# Finding the biaxial strain in the (0001) plane that gives NbWSe2S2 (P-6m2) a wanted mean nearest-neighbour distance

At which biaxial strain in the (0001) plane does the mean nearest-neighbour distance of NbWSe2S2 (P-6m2) reach 2.513 Å, within 0.001 Å? This is answered with PBE+D3(BJ) calculations in GPAW. The available settings are -1, 0, +1 and +2 %. Runs at other values are not possible.

We start at 0 % and obtain 2.499 Å.

The value so far is too low. Since stretching a crystal usually moves its atoms apart, the next setting should lie on the side that corrects this, so the next run uses +2 %. It gives 2.513 Å. This is within the tolerance, so the search stops here.